# Biaxial strain in the (0001) plane required for a target mean nearest-neighbour distance of TaS2 (R-3m)

Target: a mean nearest-neighbour distance of 2.4644 Å for TaS2 (R-3m), within 0.0004 Å, set by biaxial strain in the (0001) plane. Runs use vdW-DF-C09 in SIESTA. Calculations are available only at -1.5, -1, -0.5 and 0 %.

The first run, at -0.5 %, gives 2.4619 Å.

Because stretching a crystal usually moves its atoms apart, a value that is too low calls for a move to 0 %. That setting gives 2.4646 Å.

The target 2.4644 Å is met within the tolerance, which ends the search after two runs.

Exactly 2.4644 Å lies at about -0.037 %, by interpolation between runs.